Task: among 9 crystals that contain oxygen, identify one whose density is 7.636 g/cm³ to within 0.200 g/cm³. The density is obtained with PBEsol calculations in GPAW, one crystal at a time.

Each candidate's mean atomic mass is already available and is listed here.

```
candidate         mean atomic mass (u)
ZrGeO4 (P4/nbm)                  37.98
Y2Cu3BiO6 (C2/m)                 56.12
BaPO3 (I4/mmm)                   43.26
SiO2 (Pccn)                      20.03
K2TeO3 (P-3)                     42.30
Ta2O5 (Cmmm)                     63.13
HfGe3O8 (Immm)                   43.70
ZrSnO4 (Pmmn)                    45.66
Ag3BiO3 (R3c)                    82.94
```

For crystals that contain oxygen, earlier results show the density is mostly higher where the mean atomic mass is higher. That points the way.

The calculation for Y2Cu3BiO6, taken first, gives 5.960 g/cm³. Below target, so the next candidate has a higher mean atomic mass. This is Ta2O5, at 63.13 u, giving 7.575 g/cm³. The result agrees with the target of 7.636 g/cm³ within the tolerance, so this is the crystal sought.